# Picking a crystal by minimum direct gap among crystals of four elements

The question is which of 11 crystals of four elements has a minimum direct gap of 0.457 eV, within 0.100 eV. I calculated the minimum direct gap with PBE+D3(BJ) in VASP 6.6.1, one candidate at a time. These are the candidates, along with their mean atomic mass, which is already known:

```
candidate            mean atomic mass (u)
AuSbP2Se6 (C2)                       85.5
Zn3HgTe2Se2 (Pmm2)                  101.2
BaBiS2F (P4/nmm)                     85.9
LiBiBr2Cl2 (Cmmm)                    74.4
Ga6In2Te3Se5 (P3m1)                  89.1
H6CNF (R3m)                           5.7
Sr2SnPbF8 (P4mm)                     54.4
RbBH8O7 (P-1)                        12.7
K4PbSeC (R3m)                        64.9
TiHgBi2O6 (P4mm)                     76.2
Li3AgAuH5 (Imm2)                     33.1
```

Earlier results for crystals of four elements show that a higher mean atomic mass mostly goes with a smaller minimum direct gap, so that's a useful guide for picking the next candidate.

First up: Sr2SnPbF8, with a minimum direct gap of 3.427 eV. That's above the target. Next is Zn3HgTe2Se2, whose mean atomic mass is higher at 101.2 u, and it gives 0.306 eV. A straight line through the last two results puts the target at a mean atomic mass of about 98.9 u. Of the candidates left, Ga6In2Te3Se5 is closest (89.1 u), and it gives 0.326 eV. That's too low, so next is a crystal with a lower mean atomic mass: BaBiS2F, at 85.9 u. It gives 0.944 eV. After four runs, I have to report that the search came up empty. The results and the search rule both point to a mean atomic mass somewhere between 85.9 u and 89.1 u, and there's no untried candidate in that interval. Ga6In2Te3Se5's value of 0.326 eV was the nearest we got.